Which of 12 crystals that contain cadmium has a band gap of 2.25 eV, to within 0.10 eV? The band gap is calculated for one candidate after another with HSE06@PBE in GPAW 26.7.0. These results rest on structures relaxed earlier with PBEsol.

The table gives the known mean atomic mass of every candidate.

| candidate | mean atomic mass (u) |
|---|---|
| MgCdSeS (Cm) | 61.94 |
| MgBeCd2Se4 (Pmm2) | 71.75 |
| CaMg2CdS4 (Cm) | 41.17 |
| CdSO3 (P2_1/m) | 38.49 |
| MgCd4O5 (I-4) | 55.39 |
| Cd4HgSe5 (Imm2) | 104.51 |
| MgCdTe2 (P3m1) | 97.98 |
| CdPb2SeS2 (P-3m1) | 111.65 |
| Cd2PbS3 (Cc) | 88.03 |
| Mg3CdO4 (Pm-3m) | 31.17 |
| K2ZnCdF6 (P4/mmm) | 37.00 |
| CdCO3 (R-3c) | 34.48 |

Guiding the choice is a rule from earlier results for crystals that contain cadmium: as mean atomic mass rises, band gap mostly falls.

The first candidate is CdPb2SeS2, with a band gap of 1.01 eV.

Since the result is too low, Cd2PbS3 is chosen next for its lower mean atomic mass of 88.03 u, and it gives 2.57 eV.

From the last two results, a straight line points to a mean atomic mass of about 92.88 u. Closest to that is MgCdTe2 (P3m1), with 97.98 u, which gives 2.11 eV.

After three runs, the search has not found the wanted crystal. The results so far, together with the rule that guided the search, place its mean atomic mass between 88.03 u and 97.98 u, yet none of the untried candidates falls in that range. The closest result came from MgCdTe2 (P3m1), with 2.11 eV.